Among 9 crystals that contain selenium, we look for one with an effective hole mass of 0.199 mₑ ± 0.020 mₑ. Candidates are calculated one by one with EV93 in VASP. The geometries come from a prior relaxation with r2SCAN. From earlier calculations, the candidates have the following minimum direct gaps:

| candidate | structure | minimum direct gap (eV) |
|---|---|---|
| MgCd4Te3Se2 | R3m | 0.92 |
| CdHg2SeS2 | Cmc2_1 | 0.48 |
| MgGa2Se4 | I-42m | 1.79 |
| ZnCd4Te3Se2 | R3m | 0.88 |
| Li2GeSe3 | Imm2 | 1.07 |
| Mg2CdSeS2 | Cmc2_1 | 3.13 |
| Sr2Au2SeSF2 | P4mm | 0.79 |
| Cd4HgTe3Se2 | R3m | 0.49 |
| Zn2CdHgSe4 | R3m | 0.68 |

Earlier results for crystals that contain selenium show that those with a larger minimum direct gap mostly have a larger effective hole mass. This guides the choice.

1. The search starts with Li2GeSe3, which yields 1.021 mₑ.
2. This is too high, so the next candidate has a smaller minimum direct gap: CdHg2SeS2, at 0.48 eV. It gives 0.202 mₑ.

That matches the target of 0.199 mₑ, and the search among the crystals stops here.